# Searching for a wanted maximum zone-centre phonon frequency without LO shift across crystals that contain phosphorus

Our goal is a crystal with a maximum zone-centre phonon frequency without LO shift of 230.3 cm⁻¹, within 9.0 cm⁻¹, chosen from 12 crystals that contain phosphorus. The calculations use PBE in VASP, and we run them for one candidate at a time. Here are the candidates together with their volumes per atom, taken from earlier calculations.

```
candidate   structure  volume per atom (Å³)
Ga5InAs3P3       P3m1                23.179
RuP2             Pnnm                14.690
Al2GaP3          P3m1                20.861
Ca3PF3          Pm-3m                21.293
AlIn4SbP4          Cm                26.942
AlAsPN            R3m                16.904
Nb2AsP           Imm2                16.827
In2PCl         Pmn2_1                26.097
TaNbAsP            Pc                16.797
Rb2Na2PBr        P4mm                33.955
Ga4AsP3         P-4m2                21.527
CaFe2AsP         I4mm                15.541
```

When we choose among the candidates, a pattern from earlier results helps. In crystals that contain phosphorus, those with a larger volume per atom mostly have a lower maximum zone-centre phonon frequency without LO shift.

1. First we take CaFe2AsP, for which the maximum zone-centre phonon frequency without LO shift is 400.7 cm⁻¹.
2. The result is above the target. Moving to a larger volume per atom leads to In2PCl, whose volume per atom is 26.097 Å³. The calculation gives 272.2 cm⁻¹.
3. Since the value exceeds the target, the next candidate should have a larger volume per atom. The calculation for AlIn4SbP4, whose volume per atom is 26.942 Å³, gives 399.1 cm⁻¹.
4. The result for AlIn4SbP4 does not follow the rule of thumb and moves away from the target. So we should not rely on the volume per atom alone. The search continues. To bring the value down, a crystal with a larger volume per atom is needed. Rb2Na2PBr, with a volume per atom of 33.955 Å³, gives 234.6 cm⁻¹.

We can stop here: this crystal meets the target of 230.3 cm⁻¹.